To find which of 8 crystals that contain lutetium reaches an effective hole mass of 0.230 mₑ (within 0.030 mₑ), I ran PBEsol in GPAW 26.7.0 on one candidate after another. The table below lists the band gap of every candidate, as known from earlier calculations.

| candidate | band gap (eV) |
|---|---|
| LuAuO2 (P6_3/mmc) | 2.2 |
| LaLuAl2O6 (Imm2) | 4.4 |
| LaLuAl2O6 (P-3m1) | 3.2 |
| Na2LuAgI6 (Fm-3m) | 1.9 |
| LaLu2ScS6 (Pmn2_1) | 1.8 |
| LuMgNO (P4/mmm) | 0.8 |
| Li2LuBiS4 (C2/m) | 1.9 |
| LuScAl2Se6 (P2_1/c) | 0.4 |

For crystals that contain lutetium, earlier results show that those with a larger band gap mostly have a larger effective hole mass, so I used that to guide the choice. I began with LuAuO2. Its effective hole mass comes out at 0.685 mₑ. This is too high, so a crystal with a smaller band gap is next: LuMgNO, with 0.8 eV. It gives 0.235 mₑ. So this is the crystal I was looking for.